This section searches 13 crystals that contain sodium for one whose minimum direct gap is 4.36 eV, within 0.20 eV. Each candidate is calculated separately with LDA in Elk. Before these calculations, the structures had been relaxed with PBE.

The mean atomic mass of each candidate is already known and is listed below.

| candidate | structure | mean atomic mass (u) |
|---|---|---|
| CsNaHI | P4mm | 70.95 |
| NaLiBrCl | R3m | 36.32 |
| NaSrP | P-62m | 47.19 |
| NaAlO2 | R-3m | 20.49 |
| NaMgF3 | cubic perovskite | 20.86 |
| NaFeN | P6_3mc | 30.95 |
| NaHF2 | R-3m | 15.50 |
| NaLaO2 | R-3m | 48.47 |
| NaLuO2 | R-3m | 57.49 |
| KNaHI | P4mm | 47.50 |
| Na2S | antifluorite | 26.01 |
| Na3I2Cl | P-3m1 | 59.70 |
| RbNaHI | P4mm | 59.09 |

For crystals that contain sodium, a higher mean atomic mass has in earlier results usually been accompanied by a smaller minimum direct gap. The next candidate was selected accordingly.

Starting with NaSrP, the calculated value is 1.07 eV.

This result is too low, so a crystal with a lower mean atomic mass is taken next: NaHF2, with 15.50 u. It gives 6.64 eV.

By a straight line through the last two points, the target corresponds to a mean atomic mass of about 28.47 u. Na2S, with 26.01 u, is the closest of the remaining crystals and gives 2.22 eV.

A straight line through the last two results puts the target at a mean atomic mass of about 20.92 u. Of the remaining candidates, NaMgF3 comes nearest, with 20.86 u, and gives 6.10 eV.

The search ended without a result. On the evidence of the computed values and the rule that guided the selection, the sought crystal would have a mean atomic mass between 20.86 u and 26.01 u, but none of the remaining untried candidates falls within that range. The closest value obtained was that of NaMgF3, at 6.10 eV.